### Searching among crystals that contain silicon for a chosen formation energy

Among 14 crystals that contain silicon, I looked for one with a formation energy of 0.2773 eV/atom within 0.0500 eV/atom, calculating the formation energy with LDA in CP2K for one candidate at a time.

Earlier calculations provide the volume per atom for each of the candidates. These values are collected in the table below.

```
candidate    structure  volume per atom (Å³)
Si3Ge2SnC2          Pm                 15.07
YCd2Si2          P-3m1                 21.10
Si8Ge5C            R3m                 18.94
MgSiN2             R3m                 10.68
Mg2SiGeSe6          R3                 21.35
Cr4GaSiC2        P-6m2                 10.27
Si9C             I-4m2                 17.35
Si3P2N2         P2_1/m                 13.95
CuAgHgSiTe4        I-4                 28.53
Zn2SiGeP4           Pc                 18.74
Si4GeSn3            P2                 24.36
SiPbSb2            R3m                 33.39
Si4GeC3         P6_3mc                 12.50
Zn3Al2Si3N8         Pm                 10.10
```

For crystals that contain silicon, previous results indicate that the formation energy is mostly higher when the volume per atom is larger. This guided my selection.

My first calculation was for MgSiN2, giving −1.1189 eV/atom. Since the result is below the target, the next candidate was CuAgHgSiTe4, with a larger volume per atom of 28.53 Å³. This gave −0.0593 eV/atom. The result lies below the target, which calls for a larger volume per atom. I took SiPbSb2, at 33.39 Å³, and its calculation gave 0.2595 eV/atom. The crystal thus meets the criterion, and the search was complete after three runs.